Worked example: choosing from crystals of space group I-43d by volume per atom

Which of 11 crystals of space group I-43d has a volume per atom of 11.19 Å³, to within 1.00 Å³? The volume per atom is calculated with PBE in CP2K, one candidate at a time.

The table lists the candidates together with their mean atomic masses, which are already known.

```
candidate  mean atomic mass (u)
Zr3N4                     47.10
Ge3N4                     39.13
Si3As4                    54.85
Si3N4                     20.04
Sr4P3                     63.34
Si3P4                     29.74
Sr4As3                    82.18
Sr4Bi3                   139.63
Sr4Sn3                   100.94
Sr4Pb3                   138.87
Sn3N4                     58.88
```

In earlier results for crystals of space group I-43d, those with a higher mean atomic mass have mostly had a larger volume per atom, so we choose candidates with this in mind. Take Sr4Bi3 first. Its calculated volume per atom is 39.03 Å³. That is too high, so we turn to a crystal with a lower mean atomic mass: Ge3N4, whose mean atomic mass is 39.13 u. It gives 11.71 Å³. This is the crystal that meets the target of 11.19 Å³, and we stop after two runs.